Using the unnamed code with PBE, we look for the biaxial strain in the (0001) plane at which the density of Cd2Hg2Te3Se (R3m) comes to 6.401 g/cm³, to within 0.009 g/cm³. At settings other than -0.75, 0, +0.75 and +1.5 %, no runs can be done.

First run: −0.75 %, giving 6.517 g/cm³. Next is +0.75 %, chosen because stretching a crystal usually lowers its density and the value so far is too high. It gives 6.400 g/cm³. The target of 6.401 g/cm³ is met within the tolerance, and the search is complete after two runs.